### Tuning the volume per atom of Nb (bcc) through the pressure

Our aim is a volume per atom of 16.7 Å³ for Nb (bcc), within 0.1 Å³, by choosing the pressure. We find the right setting through PBE calculations done with ABINIT 10.8.3. For this question, results are available only for 0, 4, 8 and 16 GPa.

We start with 0 GPa and obtain 18.1 Å³.

We know that pressure lowers the volume per atom. With the current value too high, this points to 4 GPa as the next setting, and the run there gives 17.7 Å³.

A straight line through the last two runs reaches the target at about 14.0 GPa. The nearest setting available is 16 GPa, which gives 16.7 Å³.

This value is close enough to the target, so the search is finished.